The objective is a density of 4.665 g/cm³ for Ti4Nb3Al9 (P4/mmm), to within 0.008 g/cm³, by adjusting the biaxial strain in the (001) plane. Each run is a revTPSS calculation in VASP. Only the following settings can be evaluated: -3, -2, -1 and 0 %.

A first calculation at −2 % yields 4.720 g/cm³. At this stage the result is too high. It is known that stretching a crystal usually lowers its density. The search therefore moves to −1 %, where the value is 4.666 g/cm³. The result is close enough to the target, and the search stops after two runs.